**Screening crystals of the Cu3Au type that contain platinum for a target lattice parameter a**

The task is to find, among 14 crystals of the Cu3Au type that contain platinum, a crystal whose lattice parameter a is 3.972 Å within 0.010 Å. We use r2SCAN in the unnamed code and calculate one candidate after the other. Before starting, here is the mean atomic mass of every candidate:

| candidate | mean atomic mass (u) |
|---|---|
| TaPt3 | 191.55 |
| LuPt3 | 190.05 |
| CrPt3 | 159.31 |
| Pt3Sn | 175.99 |
| VPt3 | 159.05 |
| NiPt3 | 160.98 |
| PdPt3 | 172.91 |
| TiPt3 | 158.28 |
| PtIr3 | 192.94 |
| CoPt3 | 161.04 |
| Fe3Pt | 90.65 |
| FePt3 | 160.27 |
| Co3Pt | 92.97 |
| AgPt3 | 173.28 |

Earlier results tell us something useful here: among crystals of the Cu3Au type that contain platinum, the lattice parameter a is mostly larger when the mean atomic mass is higher. The choice of candidates follows this trend. Starting with Pt3Sn, we get a lattice parameter a of 4.025 Å. We need a lower result, which points to a lower mean atomic mass. FePt3, with 160.27 u, gives 3.891 Å. The last two results, joined by a straight line, point to a mean atomic mass of about 169.77 u. Among those left, PdPt3 is closest at 172.91 u. It gives 3.928 Å. Too low. Next is AgPt3, whose mean atomic mass is higher, at 173.28 u. Its result is 3.969 Å. That is close enough to the target of 3.972 Å, so the search ends with this crystal after four runs.